A survey of crystals of four elements for a target transverse speed of sound

To identify, among 10 crystals of four elements, a crystal with a transverse speed of sound of 4.6 km/s to within 0.1 km/s, PBEsol calculations in GPAW 26.7.0 are carried out for one candidate after another.

Earlier calculations give the volume per atom of each candidate, as listed in the table below.

```
candidate            volume per atom (Å³)
SnPbTeS (R3m)                      28.000
Li4Mg4Bi3As (P-43m)                24.034
Ba2NiWO6 (Fm-3m)                   12.906
Ga2CdGeAs4 (I-42m)                 23.987
WMoSi2Ge2 (P4/mmm)                 14.113
Mg2AlCuSe4 (I-42m)                 23.688
Ge2PNO (Cc)                        16.467
Be2GaCuS4 (I-42m)                  16.351
Ti3Ta3SiGe2 (P-62m)                15.800
YAl2InN4 (P2/m)                    10.819
```

In earlier results for crystals of four elements, the volumes per atom and transverse speeds of sound have mostly moved in opposite directions, a larger volume per atom usually meaning a lower transverse speed of sound. The selection follows this pattern. The first candidate is SnPbTeS, whose transverse speed of sound comes out at 2.0 km/s. To raise the result, a candidate with a smaller volume per atom is needed, and YAl2InN4 (10.819 Å³) is calculated next, giving 4.6 km/s. As the value lies within the tolerance of the target, this crystal is the one sought, found after two runs.